Finding the pressure that gives Ge3SnS4 (Pmmm) a wanted mean nearest-neighbour distance

Calculations with SevenNet-l3i5 in SevenNet are used to determine the pressure at which the mean nearest-neighbour distance of Ge3SnS4 (Pmmm) comes to 2.727 Å, within a tolerance of 0.001 Å. The settings available for the runs are limited to 0, 0.5, 1 and 1.5 GPa.

The first run, at 0 GPa, gives 2.742 Å. The result up to this point is too high. It is known that pressure usually brings the atoms closer together, so the setting has to be shifted accordingly, and with 1 GPa the calculation gives 2.727 Å. Since this is within the tolerance, no further runs are needed, and the search ends after two runs.